At which strain along [110] under uniaxial stress does Si (diamond) have a transverse strain of 0.62 %, within 0.07 %? This is determined with spline MEAM calculations in LAMMPS. Calculations can be set up at -2.4, -1.2, +1.2 and +2.4 % and at no other settings.

Starting at -1.2 % gives 0.30 %.

The current value is too low, and a crystal that is stretched in one direction usually shrinks across it. The search therefore moves to -2.4 %. The result there is 0.60 %.

The result lies within the tolerance, and no further runs are needed.